### Volume per atom of MoSi2 (P6_222) as a function of compressive stress along z

At which compressive stress along z does the volume per atom of MoSi2 (P6_222) reach 13.49 Å³, within 0.01 Å³? PBE calculations in the unnamed plane-wave code answer this. The entries for this crystal cover -1, 0, 1 and 5 GPa and no other settings.

At 0 GPa, the starting point, the result is 13.54 Å³. This is too high, and one run does not show which way to go, so a second run is made at 1 GPa. It gives 13.52 Å³. Continuing in the same direction, the run at 5 GPa gives 13.45 Å³. Between the neighbouring settings 1 GPa and 5 GPa, the result crosses the target of 13.49 Å³, but both values miss the tolerance. Closest is 1 GPa, giving 13.52 Å³. A straight line through the two results meets the target at roughly 2.7 GPa.